**The c-axis Drude plasma energy of crystals that contain magnesium and the choice of a crystal**

Calculations with r2SCAN in the unnamed plane-wave code, one candidate at a time, are to find which of 13 crystals that contain magnesium has a c-axis Drude plasma energy of 3.96 eV within 0.20 eV.

The table below lists the volume per atom of every candidate, taken from earlier calculations.

```
candidate  structure  volume per atom (Å³)
MgZn2Cu       P4/mmm                 14.63
BaMgAl3        I-4m2                 25.21
MgPd3         I4/mmm                 15.24
MgAuSn        P6_3mc                 22.27
Mg2Ni3P         R-3m                 12.60
MgAu          P4/nmm                 18.38
MgAlSi        P4/nmm                 17.78
SrMg2AlIn       I4mm                 26.87
BaMgSi3        I-4m2                 22.48
LiMg2P2       I4/mmm                 19.85
MgZr2Ti       P4/mmm                 21.64
MgTiPt2       P4/mmm                 15.46
MgPt2W        P4/mmm                 15.44
```

Since earlier results for crystals that contain magnesium mostly pair a larger volume per atom with a lower c-axis Drude plasma energy, the search is steered accordingly.

The first candidate is MgZn2Cu, with a c-axis Drude plasma energy of 8.10 eV. Since the result is too high, BaMgAl3 is taken next, with its larger volume per atom of 25.21 Å³. It gives 2.82 eV. A straight line through the last two results puts the target at a volume per atom of about 22.93 Å³. Of the crystals left, BaMgSi3 comes nearest, at 22.48 Å³, and gives 4.10 eV. With this value inside the tolerance, the search is complete after three runs.